### Finding the thickness of a film with (10-10) faces that gives AlN (wurtzite) the wanted mean nearest-neighbour distance

We want to find the thickness of a film with (10-10) faces that brings the mean nearest-neighbour distance of AlN (wurtzite) to 1.840 Å, within 0.003 Å. The mean nearest-neighbour distance is calculated with PET-OMAD-S, using UPET. Calculations can be run only at the following settings: 5.4, 8.1, 10.9 and 13.6 Å.

Starting at 8.1 Å, the calculation gives 1.826 Å. Since the result is too low and the direction is not known from a single run, we try 5.4 Å. This gives 1.798 Å. Since the last step made things worse, the next run is at 10.9 Å, on the opposite side. The result is 1.842 Å. The value falls within the tolerance of the target, which completes the search in three runs.

A complete record of the runs, kept in the order in which they were made, is given below.

```
thickness (Å)  mean nearest-neighbour distance (Å)
8.1                                          1.826
5.4                                          1.798
10.9                                         1.842
```